# Locating the strain along a shortest lattice vector under uniaxial stress at which Sb2Se3 (single layer) attains a given mean nearest-neighbour distance

The aim was to find the strain along a shortest lattice vector under uniaxial stress for which Sb2Se3 (single layer) has a mean nearest-neighbour distance of 2.701 Å, to a tolerance of 0.001 Å. Calculations were carried out with PBEsol in VASP. Runs are available at 0, +1, +2 and +4 % and at no other settings.

At 0 %, the initial run gave a value of 2.692 Å.

The current result was too low, and given that stretching a crystal usually moves its atoms apart, the appropriate next setting was +1 %. This run returned 2.695 Å.

Since the step did not go far enough, the next point was taken beyond it, at +2 %, giving 2.701 Å.

The result is within the tolerance, and no further runs were needed. In total the search took three runs.